# Finding the shear strain between [11-20] and [1-100] that gives KNbO3 (R3m) a wanted mean nearest-neighbour distance

The aim is to find the shear strain between [11-20] and [1-100] at which KNbO3 (R3m) has a mean nearest-neighbour distance of 2.061 Å, to within 0.001 Å. Runs are made with r2SCAN+D3(BJ)-ATM in the unnamed code. The available settings are 0, +1.5, +3 and +4.5 %. Runs at other values are not possible.

We start at 0 % and obtain 2.066 Å. Next run: +3 %, which gives 2.057 Å. It was chosen because the first run used a setting at one end of the range and gave too high a value, so all remaining candidates lie on one side. Drawing a straight line through the last two points puts the target near +1.7 %. We run at +1.5 %, the closest setting, and get 2.061 Å. That is close enough to the target 2.061 Å, and the search ends after three runs.